Goal: find which of 11 films that contain magnesium has an ionisation energy of 3.420 eV, within 0.080 eV. The ionisation energy is calculated for one candidate at a time with PW91 in SIESTA.

From earlier calculations, band gap for each candidate is as follows.

<table>
<tr><th>candidate</th><th>crystal structure</th><th>film</th><th>band gap (eV)</th></tr>
<tr><td>MgZnO2(11-20)</td><td>R-3m</td><td>9.0 Å</td><td>1.113</td></tr>
<tr><td>Mg2TeSe(11-20)</td><td>–</td><td>9 Å, Se at the surface</td><td>2.711</td></tr>
<tr><td>CaMg2Bi2(0001)</td><td>P-3m1</td><td>22.8 Å</td><td>0.485</td></tr>
<tr><td>MgZnTe2(100)</td><td>Pmn2_1</td><td>8.9 Å</td><td>2.437</td></tr>
<tr><td>MgSe(11-20)</td><td>wurtzite</td><td>6.3 Å</td><td>2.818</td></tr>
<tr><td>Mg2TeS(11-20)</td><td>–</td><td>9 Å, S at the surface</td><td>2.755</td></tr>
<tr><td>MgO(001)</td><td>rock salt</td><td>6.3 Å</td><td>3.663</td></tr>
<tr><td>Mg2ZnO3(001)</td><td>Immm</td><td>9.1 Å</td><td>1.378</td></tr>
<tr><td>MgTe(11-20)</td><td>wurtzite</td><td>11.4 Å</td><td>2.686</td></tr>
<tr><td>Mg2Zn2TeSe3(11-20)</td><td>–</td><td>8 Å, Te at the surface</td><td>2.200</td></tr>
<tr><td>MgZnSe2(11-20)</td><td>–</td><td>8 Å, Se at the surface</td><td>2.324</td></tr>
</table>

For films that contain magnesium, earlier calculations found a higher ionisation energy mostly where the band gap is larger. The next candidate is picked on that basis. The first candidate is Mg2TeS(11-20). Its ionisation energy comes out as 5.976 eV. Since the value is too high, CaMg2Bi2(0001) is tried next for its smaller band gap of 0.485 eV. It gives 3.369 eV. The search ends here, with this crystal as the answer.